## Finding the thickness of a film with (001) faces that gives SiO2 (P4_12_12) a target electron affinity

Calculations with HSE06@PBE in GPAW 26.7.0 are used to find out at which thickness of a film with (001) faces the electron affinity of SiO2 (P4_12_12) equals 4.133 eV, to within 0.010 eV. The calculations start from structures that were relaxed earlier with PBE. No run can be made at settings other than 5.3, 7.1, 8.8 and 10.6 Å.

Starting at 7.1 Å, the calculation returns 4.184 eV. The result lies above the target. With only one run, the direction is not yet known, so the next run is placed at 5.3 Å. It gives 4.298 eV. The last step increased the distance to the target, so the next setting, 10.6 Å, lies on the other side. It gives 4.069 eV. The target lies between the results at 7.1 Å and 10.6 Å, so the next run is at 8.8 Å, between the two. It gives 4.136 eV. This value matches 4.133 eV within the tolerance, which ends the search.